At which share of As replaced by N the shear modulus of GaAs (zinc blende) comes to 73 GPa, within 3 GPa, is settled here by calculations with PBEsol in VASP 6.6.1. Only the settings 0, 25, 50, 75 and 100 % were available for the runs.

With 50 % as the first setting, the result is 50 GPa. One run does not reveal in which direction a higher value lies, so a second run is made at 100 %. The result is 106 GPa.

Drawing a straight line through the last two results puts the target at about 71 %, so the next run is at 75 %, the nearest setting available. It gives 73 GPa. The tolerance is satisfied at this point, which concludes the search.